### Tuning the transverse strain of Ni2Pd3PtSi3 (Amm2) by strain along [001] under uniaxial stress

I sought the strain along [001] under uniaxial stress at which the transverse strain of Ni2Pd3PtSi3 (Amm2) comes to -0.558 % with a tolerance of 0.080 %, running PET-OMAD-S calculations in UPET at several settings. The available data are limited to the settings -2, -1, +1 and +2 %.

I started the search at +2 %, where the value comes out as -0.770 %. The value so far is too low. Since a crystal that is stretched in one direction usually shrinks across it, I move to -1 %, which gives 0.418 %.

On a linear estimate from the last two runs, the target lies at about +1.5 %. The next run was therefore at +1 %, which is as close as the settings allow, and it gives -0.379 %. Between +1 % and +2 %, which are adjacent among the available settings, the result passes through -0.558 %, but neither setting gives a value within the tolerance. I therefore report +1 % as the closest, with -0.379 %. Linear interpolation places the target at about +1.5 %.